Task: find which of 10 crystals of space group R-3m has a volume per atom of 25.2 Å³, within 0.8 Å³. The volume per atom is calculated for one candidate at a time, with LDA in VASP.

Known mean atomic mass for all candidates:

```
candidate   mean atomic mass (u)
Zr6TiN7                     49.5
Y2Sc3N5                     38.3
Co3Ni2Si10                  38.3
Hf2Al3Rh                    90.1
K4CdP2                      47.2
V2Si3CN4                    25.4
NaYF4                       31.3
Al4C3                       20.6
GeSn                        95.7
ZrSiO4                      30.6
```

Earlier results on crystals of space group R-3m are used here. In that group, the volume per atom is mostly larger where the mean atomic mass is higher. We start with Co3Ni2Si10. Result: 12.4 Å³. The result is below target. We move to a higher mean atomic mass and pick Hf2Al3Rh (90.1 u). Result: 16.1 Å³. Too low. We choose GeSn, with a higher mean atomic mass of 95.7 u. It gives 28.2 Å³. Summary after three runs: the wanted crystal should have a mean atomic mass from 90.1 u to 95.7 u. This estimate comes from the results and the search rule. No remaining candidate fits the interval. The best result was 28.2 Å³, for GeSn.